At which strain along [111] under uniaxial stress does the Fermi velocity of Rh (fcc) reach 6.099 ×10⁵ m/s, within 0.010 ×10⁵ m/s? Calculations with r2SCAN in the unnamed code answer this. Calculations can be done at -1.2, 0, +1.2 and +2.4 % and at no other setting.

The search begins at 0 %, with a result of 6.314 ×10⁵ m/s. Too high as it stands, the result leaves the direction open, so a second run is made at +2.4 %, giving 6.094 ×10⁵ m/s. The result lies close enough to 6.099 ×10⁵ m/s, so the search stops after two runs. Interpolation between the runs places an exact value of 6.099 ×10⁵ m/s at about +2.35 %.